Objective: identify which of 12 crystals of two elements has a band gap of 3.49 eV, within 0.30 eV. The band gap is calculated with HSE06 in Quantum ESPRESSO 7.5, one candidate at a time. The crystal structures were relaxed beforehand with a different method, LDA.

Known mean atomic mass for all candidates:

| candidate | structure | mean atomic mass (u) |
|---|---|---|
| BP | zinc blende | 20.89 |
| NaF | P6_3/mmc | 20.99 |
| CsAu | CsCl type | 164.94 |
| SiO2 | Fd-3m | 20.03 |
| NaF | rock salt | 20.99 |
| TiO2 | Fd-3m | 26.62 |
| K2S | antifluorite | 36.75 |
| AlN | wurtzite | 20.49 |
| Li2S | antifluorite | 15.31 |
| Na2S | antifluorite | 26.01 |
| Ag2S | antifluorite | 82.60 |
| NaF | zinc blende | 20.99 |

Guide for crystals of two elements: a higher mean atomic mass mostly means a smaller band gap, according to earlier results. Candidate 1: TiO2. Result: 5.06 eV. Since the value exceeds the target, K2S is chosen next for its higher mean atomic mass of 36.75 u. Result: 3.50 eV. This crystal satisfies the requirement, so no further candidates are checked. Total: two runs.